To find the pressure at which the lattice parameter a of InPd (CsCl type) comes to 3.247 Å, give or take 0.004 Å, I did a series of PBE runs in Quantum ESPRESSO 7.5. Runs are possible at 0, 2.5, 5, 7.5 and 10 GPa and at no other settings.

Starting at 0 GPa, I get 3.308 Å.

The result so far is too high. Since pressure usually shortens the lattice parameters, I moved to 2.5 GPa, which gives 3.285 Å.

The linear estimate from the last two points is about 6.6 GPa. I ran the closest available setting, 7.5 GPa, and got 3.247 Å.

This lies within the tolerance, which ends the search after three runs.